## Identifying a crystal with a specified maximum zone-centre phonon frequency without LO shift among crystals with the spinel structure

Among 8 crystals with the spinel structure, we searched for one with a maximum zone-centre phonon frequency without LO shift of 906.0 cm⁻¹ to within 20.0 cm⁻¹. Each candidate was calculated in turn with PET-OMAD-S as implemented in UPET. The table below lists the volume per atom of each candidate, taken from earlier calculations.

| candidate | volume per atom (Å³) |
|---|---|
| Rb2MoO4 | 19.3 |
| Lu2ZnS4 | 21.8 |
| HgAl2Se4 | 22.7 |
| CaCo2Se4 | 20.7 |
| Na2MoO4 | 13.5 |
| ZnAl2Se4 | 21.0 |
| Li2MoO4 | 10.6 |
| K2MoO4 | 17.3 |

Earlier results for crystals with the spinel structure show that those with a larger volume per atom mostly have a lower maximum zone-centre phonon frequency without LO shift. This trend guides the choice of candidates.

For the first candidate, HgAl2Se4, the maximum zone-centre phonon frequency without LO shift came out as 378.6 cm⁻¹.

With the result below the target, we turned to Na2MoO4, whose volume per atom of 13.5 Å³ is smaller. It yielded 883.6 cm⁻¹.

Since the value was below the target, we chose a crystal with a smaller volume per atom. The choice was Li2MoO4, at 10.6 Å³, which gave 897.0 cm⁻¹.

It is therefore the crystal that was looked for. The search required three runs.